Choice of pressure for a target mean nearest-neighbour distance in CdF2 (fluorite)

For CdF2 (fluorite), the mean nearest-neighbour distance is to be brought to 2.280 Å, within 0.003 Å, by choice of pressure. Each run is a calculation with PBEsol in Quantum ESPRESSO. Runs can be carried out at 0, 3, 6, 9 and 12 GPa and at no other setting.

First run: 0 GPa, result 2.335 Å. The current result is too high. It is known that pressure usually brings the atoms closer together. The search therefore moves to 3 GPa, which yields 2.315 Å. The linear estimate from the last two runs is about 8.3 GPa. The next run is at the nearest setting, 9 GPa, and gives 2.281 Å. The result lies within the tolerance, and the search stops here, after three runs.